Among 11 crystals that contain carbon, we look for an effective electron mass of 0.280 mₑ with a tolerance of 0.030 mₑ. The effective electron mass of each candidate is calculated with r2SCAN in VASP, one at a time.

Before choosing, we collect what is already known. Earlier calculations provide the band gap for each candidate:

| candidate | structure | band gap (eV) |
|---|---|---|
| KCdCO3F | P-6m2 | 2.6 |
| NaPCO | R3m | 2.8 |
| K2PdC2 | P-3m1 | 1.5 |
| SrAl2C2 | P-3m1 | 0.7 |
| CaCd3C4O12 | P-1 | 3.7 |
| Si3SnC4 | P-43m | 2.0 |
| SrCaC2O6 | Pmc2_1 | 5.5 |
| Si3SnC4 | Amm2 | 1.1 |
| VGaC2 | P6_3mc | 0.5 |
| Hf2CN4 | P-3m1 | 2.8 |
| Hf2Al3C2N3 | Imm2 | 0.5 |

To decide which candidate to try, we use what is known about crystals that contain carbon. Earlier results show that those with a larger band gap mostly have a larger effective electron mass.

Candidate 1 is Si3SnC4 (P-43m), with a calculated effective electron mass of 0.504 mₑ. This is too high, so the next candidate should have a smaller band gap. We take Si3SnC4 (Amm2), whose band gap is 1.1 eV. It gives 0.290 mₑ. No further crystals need to be checked, because this result is within the tolerance. This crystal is the one that was looked for.